This section determines the biaxial strain in its plane for which the maximum zone-centre phonon frequency without LO shift of GaInSe2 (single layer) is 266.7 cm⁻¹ within 0.5 cm⁻¹. All runs use r2SCAN in GPAW. Runs are available at 0, +0.75, +1.5 and +2.25 % and at no intermediate or further settings.

At +0.75 %, the first calculation gives 270.2 cm⁻¹. The value is above the target, and the direction of change is not yet known, so a second run is done at 0 %, giving 273.4 cm⁻¹. From the last two runs, a linear estimate gives roughly +1.57 %. The next run is therefore at +1.5 %, the nearest possible setting, and gives 266.9 cm⁻¹. This is sufficiently close to the target of 266.7 cm⁻¹, so the search ends after three runs.

All runs described above are summarised in the following table in chronological order.

| strain (%) | max. phonon at Γ, no LO shift (cm⁻¹) |
|---|---|
| 0.75 | 270.2 |
| 0 | 273.4 |
| 1.5 | 266.9 |